### Searching crystals that contain cobalt for a chosen net spin moment per atom

Which of 13 crystals that contain cobalt has a net spin moment per atom of 1.08 μB, within 0.03 μB? The net spin moment per atom is calculated with PBE in SIESTA 5.4.2, one candidate at a time. The geometries used here were relaxed in advance with PBEsol.

For each candidate, the density of states near the Fermi level comes from earlier calculations. They are listed below.

| candidate | structure | DOS within 0.2 eV of the Fermi level (states/eV per atom) |
|---|---|---|
| Fe2Co3Ni3 | Fmmm | 0.811 |
| MgCoPb2O4 | P4/mmm | 0.433 |
| CoNi4Pd5 | P-6m2 | 1.689 |
| MnCoNi6 | R-3m | 1.292 |
| Co5Ni2Pt3 | P3m1 | 0.906 |
| AlCo2Pt | Pmmm | 1.173 |
| Co5Si3Ge2 | P4/mmm | 0.590 |
| Co2Ni2PdPt | P3m1 | 1.177 |
| InCo3CuAg | P3m1 | 1.398 |
| Co2PtIr | I-4m2 | 1.467 |
| CoHgPb2O4 | P4/mmm | 0.508 |
| CdCoPb2O4 | P4/mmm | 0.577 |
| CoCu2 | I4/mmm | 0.773 |

In earlier results for crystals that contain cobalt, those with a higher density of states near the Fermi level mostly had a larger net spin moment per atom. This rule shapes which candidate comes next.

First up is Co2Ni2PdPt, with a result of 0.93 μB.

The result falls short. We turn to a crystal with a higher density of states near the Fermi level: MnCoNi6, at 1.292 states/eV per atom. Its result is 1.06 μB.

It lies within the tolerance, so this is the crystal that was sought. The search took two runs.